For CsPbBr3 (cubic perovskite), the aim is to find the uniaxial strain along z at which the volume per atom becomes 44.08 Å³, within 0.07 Å³. This was done with PBE, using the unnamed plane-wave code. Keep in mind that we can run it at 0, +0.6, +1.2, +1.8, +2.4 and +3 %, and at no other setting.

The first setting tried was 0 %, and it gave 43.26 Å³.

Up to now the value is too low. It is known that stretching a crystal usually gives it more volume. Following that, the search moves on to +1.8 %, where the result is 44.04 Å³.

That meets the target within the tolerance, so there was no need to go further. In all, the search used two runs.